It is asked which of 12 crystals that contain fluorine has a minimum direct gap of 8.18 eV, within 0.30 eV. The minimum direct gap is calculated with r2SCAN in GPAW for one candidate at a time.

For each candidate, the mean nearest-neighbour distance has already been calculated. The values are given below.

| candidate | structure | mean nearest-neighbour distance (Å) |
|---|---|---|
| BaZnAsF | P4/nmm | 2.6124 |
| RbCdF3 | cubic perovskite | 2.3910 |
| YF3 | Fm-3m | 2.3885 |
| Na3YF6 | Fm-3m | 2.3260 |
| InF | rock salt | 2.7373 |
| InF3 | R-3c | 2.0778 |
| NaBiF4 | R-3m | 2.3391 |
| LiSbF6 | R-3 | 1.9035 |
| KHF2 | I4/mcm | 1.5394 |
| CaSiF6 | Fm-3m | 1.7680 |
| K2PdF4 | P4/mmm | 2.2019 |
| Na2ScAgF6 | Fm-3m | 2.2426 |

For crystals that contain fluorine, a larger mean nearest-neighbour distance has mostly been found to go with a smaller minimum direct gap in earlier results, and the choice of the next candidate is guided accordingly.

A value of 5.11 eV results for InF3, the first candidate.

Since the value falls short of the target, a candidate with a smaller mean nearest-neighbour distance is chosen, namely KHF2 (1.5394 Å). The calculation yields 8.08 eV.

Since this value lies within the tolerance, the crystal is identified as the one that was sought, two runs having been made in all.